### VNi2 (Immm): matching a target work function by varying the thickness of a film with (001) faces

The question was at which thickness of a film with (001) faces the work function of VNi2 (Immm) reached 4.978 eV, within 0.005 eV. We answered it with LDA calculations in SIESTA 5.4.2. The answer had to come from runs at 3.8, 7.5, 11.3 and 15 Å. Those were the only settings allowed.

We started at 15 Å. The result was 4.878 eV.

The first run sat at the edge of the available settings, and its value came out too low. That left one side to search. 7.5 Å came next and gave 4.886 eV.

We had moved the right way, though not enough. A run at 3.8 Å gave 4.977 eV.

This lay within the tolerance of the target, so we stopped.